The task is to locate the biaxial strain in the (110) plane at which YSc4N5 (I4/m) reaches an in-plane stress of -4.24 GPa, with a tolerance of 0.90 GPa. Calculations were done with PBEsol in the unnamed code. Only the following settings can be checked: -2, -1, +1 and +2 %.

The first run, at +1 %, gives 4.26 GPa. The value so far is too high. Since more stretching needs more tensile stress, the next run moves to -1 %, which gives -4.70 GPa.

The result meets the target (-4.24 GPa) within tolerance. Search complete. An exact value of -4.24 GPa would correspond to roughly -0.90 %, interpolated between runs.